Band gap target across crystals that contain selenium

Search across 12 crystals that contain selenium. Target band gap: 0.241 eV ± 0.050 eV. Each candidate is run with PBE+D3 in VASP.

Earlier calculations supply formation energy for all candidates, listed below.

| candidate | structure | formation energy (eV/atom) |
|---|---|---|
| Ga3InSe4 | P3m1 | -0.568 |
| Zn2SeS | R3m | -0.780 |
| In4TeSeS2 | P3m1 | -0.488 |
| Zn2SeS | P-4m2 | -0.783 |
| Na2Se3 | Cmc2_1 | -0.722 |
| In4TeSe2S | P3m1 | -0.479 |
| In4Se3S | P3m1 | -0.545 |
| Be3Cd3Se5S | P3m1 | -0.615 |
| In2SeS | P-6m2 | -0.560 |
| Al4Se3S | P3m1 | -0.762 |
| Mg3Cd3Se5S | P3m1 | -0.961 |
| Al2SeS | P-6m2 | -0.815 |

Guide for the selection: in earlier results for crystals that contain selenium, formation energies and band gaps mostly move in opposite directions.

Starting with Al2SeS, the band gap comes out as 1.270 eV. Result too high. Next candidate In4TeSeS2, formation energy -0.488 eV/atom, higher than before. Result 0.259 eV. This crystal is the one the search was looking for.